This search covers 11 crystals that contain mercury. The target is a longitudinal speed of sound of 4.41 km/s, within 0.06 km/s. We run Stillinger-Weber in LAMMPS for one candidate at a time.

The table below shows the mean nearest-neighbour distance for each candidate. These values come from earlier calculations.

| candidate | structure | mean nearest-neighbour distance (Å) |
|---|---|---|
| Hg3TeSeS | Imm2 | 2.62 |
| Cd4HgSe2S3 | R3m | 2.55 |
| ZnHg5SeS5 | P2 | 2.48 |
| Zn3HgSeS3 | Pm | 2.40 |
| ZnHg2TeS2 | Imm2 | 2.47 |
| Cd2Hg2Se3S | Pm | 2.58 |
| Cd2HgTe2Se | P3m1 | 2.71 |
| Zn2HgSeS2 | Cm | 2.41 |
| Cd3HgTe3S | Pm | 2.67 |
| Hg3TeSeS | P3m1 | 2.62 |
| ZnHg3Se2S2 | Pm | 2.47 |

Which candidate comes next? For crystals that contain mercury, earlier results help. A larger mean nearest-neighbour distance there mostly means a lower longitudinal speed of sound. For Cd4HgSe2S3, the first candidate, the longitudinal speed of sound is 4.22 km/s. This falls short. We try ZnHg5SeS5, with a smaller mean nearest-neighbour distance of 2.48 Å. It gives 3.60 km/s. For ZnHg5SeS5, the value went the wrong way. The rule of thumb does not hold here. The mean nearest-neighbour distance is not the only factor. The search goes on. With the result below the target, we continue with Zn3HgSeS3, whose mean nearest-neighbour distance is smaller at 2.40 Å. It gives 4.55 km/s. A straight line through the last two results reaches the target at a mean nearest-neighbour distance of about 2.41 Å. The nearest remaining candidate is Zn2HgSeS2, with 2.41 Å. We get 4.42 km/s. This matches the target of 4.41 km/s. The search ends here.